Progress on finding the strain along [0001] under uniaxial stress that gives BaTiO3 (P6_3/mmc) the wanted volume per atom

We have been determining, by calculation with rigid-ion Morse in LAMMPS, which strain along [0001] under uniaxial stress gives BaTiO3 (P6_3/mmc) a volume per atom of 13.238 Å³ to within 0.020 Å³. The calculations could only be carried out at -2, -1, 0, +1 and +2 %, so the answer has to be read from these settings.

We began at +2 % and obtained 13.475 Å³.

The value obtained so far was too high, and since stretching a crystal usually gives it more volume, the search moved to 0 %, which gave 13.311 Å³.

Drawing a straight line through the two most recent results puts the target near −0.9 %. We therefore chose −1 %, which is as close as the settings allow, and found 13.232 Å³.

This lies within the tolerance, so the search ended here after three runs.